## Matching the band gap of SrCN2 (R-3m) to a target through the pressure

Question: which pressure gives SrCN2 (R-3m) a band gap of 3.41 eV, to within 0.01 eV? Runs with Quantum ESPRESSO at the PBEsol level settle it. The calculations are limited to 0, 2, 4, 6 and 8 GPa.

The first run, at 0 GPa, gives 3.19 eV.

Since the first run was already at an end of the range and came out too low, all remaining settings lie on one side. 4 GPa is next and gives 3.33 eV.

A linear estimate from the last two runs puts the target at about 6.3 GPa, so we run the closest setting, 6 GPa, and get 3.39 eV.

Still short of the target after the last step, we go further to 8 GPa, which yields 3.45 eV.

The target of 3.41 eV falls between the results for 6 GPa and 8 GPa, two adjacent settings, and neither result is within tolerance. So no setting fits. The closest is 6 GPa (3.39 eV), and a straight line between the two meets the target at roughly 6.7 GPa.

In order of execution, the runs were as follows.

\begin{tabular}{lr}
\hline
pressure (GPa) & band gap (eV) \\
\hline
0 & 3.19 \\
4 & 3.33 \\
6 & 3.39 \\
8 & 3.45 \\
\hline
\end{tabular}